To find where the minimum optical phonon frequency of Li2ICl (R-3m) comes to 76.4 cm⁻¹, within 0.5 cm⁻¹, we vary the biaxial strain in the (10-10) plane and calculate each setting with LDA in Quantum ESPRESSO. Only the settings -3.6, -2.4, -1.2 and 0 % are available for calculation.

We start at 0 % and obtain 77.8 cm⁻¹.

No setting lies past the first one, and that first run gives a value that is too high. The search therefore turns to the remaining side and tries -1.2 %, which produces 76.6 cm⁻¹. This one is within the tolerance, and the search finishes.